Screening crystals that contain titanium by their mean nearest-neighbour distance

Calculations with r2SCAN in the unnamed code are used to identify which of 15 crystals that contain titanium reaches a mean nearest-neighbour distance of 2.643 Å, within 0.030 Å, by taking the candidates one at a time. We already have the mean atomic mass for all candidates, and it is listed below.

| candidate | mean atomic mass (u) |
|---|---|
| MgTi6AlC2 (P4/mmm) | 36.3 |
| TiGa2Ag (P-6m2) | 73.8 |
| TiWBC (R3m) | 63.6 |
| ZrTiSi2Ge2 (C2) | 56.8 |
| HfTi2NbO8 (Cmmm) | 41.3 |
| HfTiO4 (P2_12_12_1) | 48.4 |
| TiCu3 (Cu3Au type) | 59.6 |
| Ti5SnN6 (C2/m) | 36.8 |
| Ti3Co4Ag (R-3m) | 60.9 |
| TiCr2 (P6_3/mmc) | 50.6 |
| TiNb2SiC4 (P3m1) | 38.7 |
| Ba2CaTi3O9 (Cmmm) | 40.2 |
| Ti2In (I4/mmm) | 70.2 |
| TiSnO3 (P2_1/m) | 42.9 |
| TiNbPd14 (Cmmm) | 101.9 |

For crystals that contain titanium, earlier results suggest that the mean atomic mass and the mean nearest-neighbour distance tend to rise together: a higher mean atomic mass mostly comes with a larger mean nearest-neighbour distance. This guides the choice of candidates.

We start with TiSnO3, for which the calculation gives 1.887 Å. Being below the target, the result points toward a higher mean atomic mass, so we calculate TiGa2Ag (73.8 u) and find 2.768 Å. From the last two points, a straight line reaches the target at a mean atomic mass of about 69.4 u. We therefore calculate Ti2In, whose mean atomic mass of 70.2 u is closest, and obtain 2.878 Å. The result for Ti2In moved away from the target, against the rule of thumb, so the mean atomic mass is clearly not all that counts. The search continues nonetheless. Being above the target, the result points toward a lower mean atomic mass, so we calculate ZrTiSi2Ge2 (56.8 u) and find 2.638 Å. Because this result meets the target of 2.643 Å within the tolerance, this crystal is the one the search was after.